### Picking a crystal from crystals of two elements to match a set effective hole mass

I search 8 crystals of two elements for an effective hole mass of 0.51 mₑ, allowing 0.02 mₑ. One candidate at a time, I compute the effective hole mass with WC in Elk. The geometries come from a prior relaxation with PBEsol. Earlier calculations give the band gap of each candidate, as listed below.

```
candidate    structure  band gap (eV)
HfO2          fluorite            3.7
SrTe         rock salt            1.6
CdSe          wurtzite            0.5
AlAs       zinc blende            1.3
SiGe          wurtzite            0.3
SiSn       zinc blende            0.4
InP        zinc blende            0.5
TiO2          fluorite            1.1
```

Among crystals of two elements, a larger band gap has mostly gone with a larger effective hole mass in earlier results, and this guides my choice.

My first choice is SiGe, which gives 0.17 mₑ. Since that falls short, I pick SrTe, with the larger band gap of 1.6 eV. Its result is 0.33 mₑ. The result is below the target. Next I try HfO2, whose band gap is larger (3.7 eV), and obtain 0.75 mₑ. After three runs, the results and the rule that guided the search place the wanted crystal at a band gap between 1.6 eV and 3.7 eV. None of the candidates I have not yet tried has a band gap in that range, so the search ends without a match. The closest result I obtained was that of SrTe, at 0.33 mₑ.